**Minimum direct gap among crystals of three elements**

Target: a minimum direct gap of 1.42 eV, within 0.20 eV. Candidates: 12 crystals of three elements. Method: GLLB-SC in GPAW, one calculation at a time. A relaxation with PBEsol preceded these calculations. Candidates and their known mean atomic mass:

| candidate | structure | mean atomic mass (u) |
|---|---|---|
| ZrSiO4 | Cmmm | 30.55 |
| NbAsO4 | Pna2_1 | 38.64 |
| NaBiF6 | Fm-3m | 43.24 |
| AlSbO4 | P-42_1m | 35.46 |
| CsCaH3 | cubic perovskite | 35.20 |
| Ga3AlN4 | Cm | 36.52 |
| Ba4As2O | I4/mmm | 102.17 |
| AgHS | Pmc2_1 | 46.98 |
| ZnSO4 | F-43m | 26.91 |
| ScPdSb | half-Heusler | 91.05 |
| TiSn3S8 | R-3m | 55.04 |
| SrTiO3 | R3m | 36.70 |

For crystals of three elements, a higher mean atomic mass mostly goes with a smaller minimum direct gap. We use this to pick the next candidate.

Ga3AlN4 is calculated first. It gives 3.93 eV. Too high. Next comes a crystal with a higher mean atomic mass, TiSn3S8 (55.04 u). Result: 1.36 eV. That is close enough to 1.42 eV. This crystal is the answer.